**Biaxial strain in the (001) plane and the band gap of In4AsP3 (Cm)**

PBEsol calculations in VASP locate the biaxial strain in the (001) plane that gives In4AsP3 (Cm) a band gap of 0.19 eV, within 0.01 eV. The setup permits calculations at 0, +0.5, +1 and +1.5 % and at no other settings.

The search begins at 0 %, which gives 0.34 eV.

The search opens at the extreme end of the range, and the result there is too high. That leaves settings on one side only. We run +1 % next and obtain 0.25 eV.

A straight line through the last two runs reaches the target at about +1.67 %. The nearest available setting is +1.5 %, which gives 0.19 eV.

This lies within the tolerance around the target of 0.19 eV, so the search stops after three runs.